### Screening crystals that contain yttrium for a prescribed Debye temperature

Among 8 crystals that contain yttrium, we seek one with a Debye temperature of 390 K within 10 K. The Debye temperature is calculated for one candidate at a time with PET-OMAD-S in UPET 0.3.1. The mean atomic mass of each candidate, already known, is listed below.

```
candidate,mean atomic mass (u)
YCuAsP (P4/nmm),65
Li2YSbTe3Se (Pm),86
Y4SbP3 (Pm-3m),71
KYS2 (R-3m),48
Ca2YInTe5 (P2_1),102
YZr3B8 (P6/mmm),37
LiYSe2 (R-3m),63
YAlInN3 (C2/m),45
```

For crystals that contain yttrium, prior data suggest that the mean atomic mass and the Debye temperature move in opposite directions: a higher mean atomic mass mostly coincides with a lower Debye temperature. This relation is used to guide the search.

1. For the first candidate, Li2YSbTe3Se, the calculation yields 210 K.
2. The result being too low, the search proceeds to Y4SbP3, whose mean atomic mass of 71 u is lower. It returns 367 K.
3. From a straight line through the last two results, a mean atomic mass of about 69 u is expected to meet the target. The remaining candidate nearest to this is YCuAsP, at 65 u, giving 393 K.

This identifies the crystal sought, and no further candidates need to be examined.